At what biaxial strain in the (0001) plane is the in-plane stress of Si5Sn3 (R3m) equal to 2.533 GPa, within 0.300 GPa? We answer with PBE runs in the unnamed plane-wave code. The available settings are limited to -2, -1, +1 and +2 %.

We begin at +1 % and obtain 1.349 GPa.

The value is too low. We know that more stretching needs more tensile stress, so +2 % is the setting to try, and it yields 2.594 GPa.

The run at +2 % gives 2.594 GPa, close enough to 2.533 GPa. That ends the search after two runs.